We look for the share of Sr replaced by Ba at which SrCl2 (fluorite) has an entropy at 298 K of 40.5 J/(K·mol of atoms), within 0.2 J/(K·mol of atoms), and run PET-OMAD-S calculations in UPET to find it. For this question, the data set offers runs at 0, 25, 50, 75 and 100 % and nowhere else.

Starting at 100 %, the calculation gives 42.6 J/(K·mol of atoms). A value that is too high at the outermost setting leaves only one direction open. The search therefore tries 75 % next and obtains 41.5 J/(K·mol of atoms). A straight line through the last two runs reaches the target at about 52 %. The nearest available setting is 50 %, which gives 40.4 J/(K·mol of atoms). This meets the target. The answer is 50 %, which gives 40.4 J/(K·mol of atoms).

The following table records all runs from this section in the order they ran.

| share replaced (%) | entropy at 298 K (J/(K·mol of atoms)) |
|---|---|
| 100 | 42.6 |
| 75 | 41.5 |
| 50 | 40.4 |